Which of 12 crystals that contain titanium has a maximum zone-centre phonon frequency without LO shift of 687.67 cm⁻¹, within 20.00 cm⁻¹? Candidates are calculated one at a time, using PBEsol in Quantum ESPRESSO.

The volume per atom of every candidate is known from earlier calculations. It is listed below.

```
candidate  structure  volume per atom (Å³)
TiCO4           Cmmm                   8.1
HfTiO4       P-42_1m                  11.4
TiO2        I4_1/amd                  11.3
BaSrTi2O6       I4mm                  12.3
TiZnGaIr       F-43m                  14.1
HfTi3C4       P4/mmm                  10.6
HfTi2N3        P-3m1                  10.0
TiAlAu2      Heusler                  16.2
ZrTiO4         P-4m2                  10.4
TiS        NiAs type                  14.3
TiVGe2          Pmmm                  14.7
TiNbC2         P-6m2                  12.4
```

The choice is guided by earlier results for crystals that contain titanium. There, a larger volume per atom usually means a lower maximum zone-centre phonon frequency without LO shift.

1. The search starts with TiVGe2. The result is 364.08 cm⁻¹.
2. Too low. TiO2, with a smaller volume per atom of 11.3 Å³, comes next. It yields 622.72 cm⁻¹.
3. Linear estimate for the volume per atom: about 10.4 Å³. Nearest remaining candidate: ZrTiO4, at 10.4 Å³. Result: 671.96 cm⁻¹.

ZrTiO4 meets the target with 671.96 cm⁻¹. The search took three runs.